Which of 11 crystals that contain tellurium has a volume per atom of 28.65 Å³, within a tolerance of 0.40 Å³? To answer this, the volume per atom is computed for each candidate in turn with LDA in CP2K. The table below gives the mean atomic mass, known in advance, for every candidate.

| candidate | mean atomic mass (u) |
|---|---|
| In2Te2S (R3m) | 103 |
| Mg2Zn2CdTe5 (I-4m2) | 93 |
| ZnPbTe2 (P3m1) | 132 |
| Sc6VTe2 (P-62m) | 64 |
| Mn4PbTe4Se (R3m) | 102 |
| VGe2SbTe5 (P3m1) | 106 |
| InBiSb2Te6 (R3m) | 133 |
| Bi2Sb2Te5Se (Pm) | 138 |
| GeSb2Te2Se2 (Imm2) | 104 |
| GaInTe2 (I4/mcm) | 110 |
| Mo2TeSeS2 (P3m1) | 77 |

The choice of candidates rests on earlier findings for crystals that contain tellurium, according to which their mean atomic masses and volumes per atom mostly increase together. Starting with Bi2Sb2Te5Se, the calculated volume per atom amounts to 31.40 Å³. The value lies above the target. The next candidate is therefore ZnPbTe2, with a lower mean atomic mass of 132 u, and its calculation yields 33.89 Å³. The result for ZnPbTe2 moved away from the target, contrary to the rule of thumb, which shows that the mean atomic mass does not determine the outcome alone. The search continues nonetheless. As the result is too high, GeSb2Te2Se2 is chosen next, its mean atomic mass of 104 u being lower. It produces 28.47 Å³. This crystal thus satisfies the condition of the search, which ends here.